This section looks for the pressure at which the volume per atom of TaNb2N3 (C2/m) comes to 10.66 Å³ (to within 0.01 Å³). The calculations use PBE in VASP. Runs are possible at 0, 2.5, 5 and 7.5 GPa and at no other settings.

Starting at 0 GPa, we obtain 10.82 Å³.
The value so far is too high. Since pressure lowers the volume per atom, the next setting to try is 5 GPa, which gives 10.66 Å³.
That is close enough to the target to count, and the search ends here.